**Finding the thickness of a film with (110) faces that gives CdGeAs2 (I-42d) a chosen mean nearest-neighbour distance**

For CdGeAs2 (I-42d), we look for the thickness of a film with (110) faces at which the mean nearest-neighbour distance comes to 2.4510 Å, within 0.0010 Å. Each run is a calculation with LDA in CP2K 2026.2. Calculations are available only at the following settings: 4.2, 8.4, 12.6 and 16.8 Å.

Our starting point is 12.6 Å, which gives 2.4476 Å. The result is too low, but one run says nothing about the direction. A second run at 4.2 Å gives 2.3954 Å.

Since the last step went the wrong way, we switch to the other side. At 16.8 Å the result is 2.4508 Å. That is close enough to 2.4510 Å, and the search stops after three runs.